Target: a surface energy of 2.198 J/m², within 0.040 J/m², among 10 films with (11-20) faces. Candidates are calculated sequentially with PBE in the unnamed plane-wave code. Values of mean nearest-neighbour distance from earlier calculations are available for all candidates:

```
candidate           crystal structure    film  mean nearest-neighbour distance (Å)
Cd3Hg2Se2S3(11-20)                R3m   8.6 Å                                 2.54
SnPbTeS(11-20)                    R3m   6.6 Å                                 2.74
AlAgTe2(11-20)                   R-3m   8.2 Å                                 2.64
In2SbP(11-20)                    R-3m   8.0 Å                                 2.76
Pb4TeSeS2(11-20)                  R3m   4.4 Å                                 2.80
LiTaO3(11-20)                     R3c   7.8 Å                                 1.91
Ga2CO(11-20)                     P3m1  10.0 Å                                 1.95
Zn3GeO4(11-20)                    R3m   6.8 Å                                 1.91
AlN(11-20)                   wurtzite   9.4 Å                                 1.85
CuBi(11-20)                 NiAs type   6.6 Å                                 2.69
```

Earlier results for films with (11-20) faces show that those with a larger mean nearest-neighbour distance mostly have a lower surface energy, and this guides the choice of the next candidate. For the first candidate, Cd3Hg2Se2S3(11-20), the result is 0.223 J/m². The result lies below the target. We therefore move to a smaller mean nearest-neighbour distance and try AlN(11-20) (1.85 Å), which gives 2.211 J/m². This is the crystal the search was looking for, so it ends here.